This memo reports a search for the share of S replaced by Se at which NbCu3S4 (P-43m) has a band gap of 1.338 eV, to within 0.007 eV. All runs use LDA in FLEUR. Prior to the calculations, each structure was relaxed with PBEsol. Runs are available only at 0, 25, 50, 75 and 100 %.

At 0 %, the starting point, the result is 1.628 eV. The first run used the setting at one end of the range, and its value came out too high. Only settings on one side remain, so 25 % is next. It gives 1.518 eV. The next setting comes from a straight line through the last two runs, which hits the target at roughly 66 %. Nearest available is 75 %, with 1.337 eV. Result within tolerance: 75 %, giving 1.337 eV. Runs made: three runs.